Task: among 16 crystals of space group P-43m, find one with a band gap of 1.13 eV to within 0.10 eV. Candidates are calculated one after another with HSE06 in VASP 6.6.1.

Earlier calculations give the mean nearest-neighbour distance for all candidates, collected in this table.

```
candidate  mean nearest-neighbour distance (Å)
Ga4As3P                                   2.41
Mg3ZnSe4                                  2.52
Ga4SbAs3                                  2.50
B4AsN3                                    1.68
MnBe3Se4                                  2.30
Ga3InP4                                   2.40
ZnCu3S4                                   2.27
Cd3PbTe4                                  2.90
Be4SO3                                    1.75
Mg3ZnS4                                   2.40
Ga3InSb4                                  2.69
Be4S3O                                    1.88
Hg3PbTe4                                  2.90
Ga3InAs4                                  2.49
Ga3BN4                                    1.75
ScGa3N4                                   1.98
```

Earlier work on crystals of space group P-43m suggests a rule of thumb: where the mean nearest-neighbour distance is larger, the band gap is mostly smaller. We follow it here. Be4S3O goes first and gives 3.52 eV. Too high, so we chose Mg3ZnSe4, with a larger mean nearest-neighbour distance of 2.52 Å. It gives 3.20 eV. Since the value exceeds the target, the next candidate is Cd3PbTe4, whose mean nearest-neighbour distance is larger at 2.90 Å. Its result is 1.08 eV. This one fits 1.13 eV within the tolerance, so the search ends here after three runs.